## Locating a crystal with a chosen minimum direct gap among crystals that contain silicon

Which of 11 crystals that contain silicon has a minimum direct gap of 3.130 eV, within 0.200 eV? We answer this by calculating one candidate at a time with B3LYP in VASP 6.6.1. We took the crystal structures from an earlier relaxation with PBE. The table below lists the mean atomic mass of each candidate, which is already known.

```
candidate              mean atomic mass (u)
Y2Si2O7 (C2/m)                        31.45
HfSiO4 (F-43m)                        45.10
SiSn3O8 (P2/m)                        42.68
SiC (zinc blende)                     20.05
SiGeSn (Cm)                           73.14
TiPtSi (half-Heusler)                 90.34
Si2N2O (Cmc2_1)                       20.04
In2Si2O7 (C2/m)                       36.16
HfSiO4 (P-4m2)                        45.10
SiSnC2 (P6_3mc)                       42.70
Zr2TiSiO8 (I-4m2)                     32.20
```

For crystals that contain silicon, earlier results indicate that the minimum direct gap is mostly smaller when the mean atomic mass is higher. The next candidate is chosen with this in mind.

We start with In2Si2O7 and obtain a minimum direct gap of 4.762 eV. Since we are above the target, we move to a higher mean atomic mass. HfSiO4 (F-43m), at 45.10 u, gives 6.557 eV. Contrary to the rule of thumb, HfSiO4 (F-43m) took us further from the target. The mean atomic mass evidently does not decide everything, and the search goes on. We are above the target and go to a higher mean atomic mass: the calculation for TiPtSi, with a mean atomic mass of 90.34 u, yields 3.010 eV. This crystal is therefore the one we were looking for, and the search ends after three runs.